The question is this. At which biaxial strain in the (100) plane does the density of GeO2 (rutile) reach 5.85 g/cm³, within 0.02 g/cm³? We answer it with calculations using rigid-ion Morse in LAMMPS. Runs can only be made at 0, +1.5, +3 and +4.5 %.

A first calculation at 0 % gives 6.16 g/cm³.

Here the result is too high. Since stretching a crystal usually lowers its density, we can tell where to look rather than guess. The next run uses +1.5 %, and it yields 6.05 g/cm³.

The last two runs define a straight line. It meets the target at about +4.2 %, so we take the nearest setting, +4.5 %. The result is 5.85 g/cm³.

We are now within the tolerance, and the search is complete.